For ZrN (rock salt), the biaxial strain in the (111) plane is varied until the mean nearest-neighbour distance reaches 2.2803 Å, within 0.0010 Å. Each value comes from r2SCAN in VASP. The calculations can be run at -2.4, -1.6, -0.8 and 0 % and at no other settings.

The first run, at -2.4 %, gives 2.2740 Å. The value so far is too low. Since stretching a crystal usually moves its atoms apart, the next setting is -1.6 %, which gives 2.2808 Å. With this result inside the tolerance, the search is complete.